# Which strain along [0001] under uniaxial stress gives Zr2InC (P6_3/mmc) the wanted density

To find the strain along [0001] under uniaxial stress at which the density of Zr2InC (P6_3/mmc) is 7.032 g/cm³, within 0.007 g/cm³, I ran a series of calculations with PET-OMat-S in UPET. Bear in mind that the calculations can be set up at -3, -2, -1 and 0 % and at no other settings.

The first setting was 0 %, with a result of 6.935 g/cm³.

Since the value was too low and stretching a crystal usually lowers its density, the sensible next step was −2 %. It gave 7.028 g/cm³. Since this lies within the tolerance, the search was complete after two runs.